## Finding the strain along [001] under uniaxial stress that gives BaF2 (fluorite) a chosen lattice thermal conductivity at 300 K

The goal is the strain along [001] under uniaxial stress at which BaF2 (fluorite) has a lattice thermal conductivity at 300 K of 6.34 W/(m K), to within 0.09 W/(m K). Each run uses PET-OMat-S+D3(BJ) in UPET 0.3.1. The choice of setting is limited to -2.4, -1.2, 0, +1.2 and +2.4 %.

The first setting tried is +2.4 %. It yields 5.87 W/(m K). The value from the first run is too low. That run used an extreme setting, so every remaining setting lies on one side. We try +1.2 % next and get 6.37 W/(m K). This is within the tolerance. The search ends. Between the runs, interpolation gives about +1.27 % for exactly 6.34 W/(m K).